At which biaxial strain in the (001) plane does the mean nearest-neighbour distance of CuAgS (Cmcm) reach 2.3372 Å, within 0.0040 Å? This was determined by PBE calculations in VASP. Runs can be carried out at -1.5, 0, +1.5 and +3 % and at no other settings.

The first run, at 0 %, gives 2.3298 Å.

So far the value is too low. It is known that stretching a crystal usually moves its atoms apart. The search therefore continues with +3 %, and the result is 2.3639 Å.

Since the target falls between the values found at 0 % and +3 %, +1.5 % is chosen next. The result is 2.3482 Å.

Between the adjacent settings 0 % and +1.5 %, the results bracket the target of 2.3372 Å, yet both lie outside the tolerance. The best available choice is therefore 0 %, which gives 2.3298 Å. By linear interpolation, the target corresponds to about +0.6 %.

The table below lists each run described above, in the sequence in which it was performed.

```
strain (%)  mean nearest-neighbour distance (Å)
0                                        2.3298
3                                        2.3639
1.5                                      2.3482
```